The task is to find which of 10 crystals that contain gallium has a band gap of 3.829 eV, give or take 0.060 eV. Each candidate is calculated in turn with r2SCAN, using VASP 6.6.1. The atomic positions and cell shapes come from an earlier relaxation with PBEsol, a different method from the one used for the values themselves.

The mean atomic mass needs no new calculation, since it is known for every candidate. Here it is.

<table>
<tr><th>candidate</th><th>mean atomic mass (u)</th></tr>
<tr><td>Ga2Cd4AgIr (R3m)</td><td>111.1</td></tr>
<tr><td>VGaS4 (Cmmm)</td><td>41.5</td></tr>
<tr><td>Al3Ga3Sb2P4 (Cm)</td><td>54.8</td></tr>
<tr><td>AgGaS2 (I-42d)</td><td>60.4</td></tr>
<tr><td>GaAl3N4 (P3m1)</td><td>25.8</td></tr>
<tr><td>AlGa2In2N5 (Imm2)</td><td>46.6</td></tr>
<tr><td>GaAu2Sn2Bi (P-4m2)</td><td>151.7</td></tr>
<tr><td>Ga2CuAgO4 (P-6m2)</td><td>46.9</td></tr>
<tr><td>GaInHgSe4 (Aem2)</td><td>100.1</td></tr>
<tr><td>AlGaIn3As5 (Cm)</td><td>81.6</td></tr>
</table>

The choice of candidates is guided by what earlier results show for crystals that contain gallium: a higher mean atomic mass usually comes with a smaller band gap.

We start with AgGaS2. Its band gap is 1.497 eV.

To bring the value up toward the target, we take GaAl3N4, with a lower mean atomic mass of 25.8 u. Its result is 3.833 eV.

With this, the target of 3.829 eV is met within the tolerance, and the search among the crystals is over.